The question is at which biaxial strain in the (0001) plane the minimum direct gap of Mo4Te2Se5S (P3m1) reaches 0.966 eV, within 0.010 eV. This is answered by calculations with PBE+D3(BJ) in VASP. It should be kept in mind that calculations are possible at -0.8, 0, +0.8 and +1.6 % and at no other settings.

A first calculation was made at 0 %, giving 1.055 eV. This is too high, and from one run the direction to go is not known, so a second run is made at −0.8 %. It gives 1.145 eV. A linear estimate from the last two runs puts the target at about +0.79 %. The closest setting available, +0.8 %, was used and gives 0.968 eV. The target of 0.966 eV is thus met within tolerance, and the search stops here.